**Search over biaxial strain in the (0001) plane for a target maximum zone-centre phonon frequency without LO shift of SiGe3O8 (R-3)**

Goal: a maximum zone-centre phonon frequency without LO shift of 718 cm⁻¹ (tolerance 3 cm⁻¹) for SiGe3O8 (R-3), by adjusting the biaxial strain in the (0001) plane. Method: PBEsol in Quantum ESPRESSO. Only the settings -2.4, -1.2, 0, +1.2 and +2.4 % are open to me for calculations.

The first run, at 0 %, gave 737 cm⁻¹. With the value too high and only one run done, I chose -2.4 % as a probe. It gave 788 cm⁻¹. The linear estimate from the two latest runs is +0.9 %. Taking the nearest setting, +1.2 %, I obtained 723 cm⁻¹. The direction was right, the step too small. At +2.4 % I obtained 710 cm⁻¹. This search stops without a setting that meets the tolerance. The target of 718 cm⁻¹ falls between the results of the adjacent settings +1.2 % and +2.4 %, and neither is close enough. The best available is +1.2 %, which gave 723 cm⁻¹. A linear estimate between them places the target at about +1.7 %.